Runs with PBE in VASP are made on 14 crystals of space group I4mm, one candidate at a time, to find one with a maximum zone-centre phonon frequency without LO shift of 394.66 cm⁻¹ to within 20.00 cm⁻¹.

The volume per atom of each candidate is known from earlier calculations:

| candidate | volume per atom (Å³) |
|---|---|
| Ca4BiSbO | 26.61 |
| YSc3In3N7 | 12.69 |
| LaIrPb3 | 28.57 |
| Nb3ZnNi | 15.98 |
| LaAl3Ag | 21.28 |
| SrTi2PbO6 | 12.85 |
| BaFe2AsP | 18.98 |
| LaAl3Pt | 20.59 |
| KNi2PBr | 20.48 |
| YScGaN3 | 12.46 |
| LaAl3Au | 21.05 |
| WGeO5 | 16.55 |
| AlWBi | 18.94 |
| BaLaGaO4 | 14.64 |

As a guide: in earlier results for crystals of space group I4mm, a larger volume per atom usually came with a lower maximum zone-centre phonon frequency without LO shift. We begin with Ca4BiSbO. Its maximum zone-centre phonon frequency without LO shift is calculated as 307.71 cm⁻¹. Since that is too low, LaAl3Ag is run next for its smaller volume per atom (21.28 Å³). It gives 322.88 cm⁻¹. Below target, hence a candidate with a smaller volume per atom: BaFe2AsP, with 18.98 Å³, giving 399.65 cm⁻¹. That is the one. Three runs in all.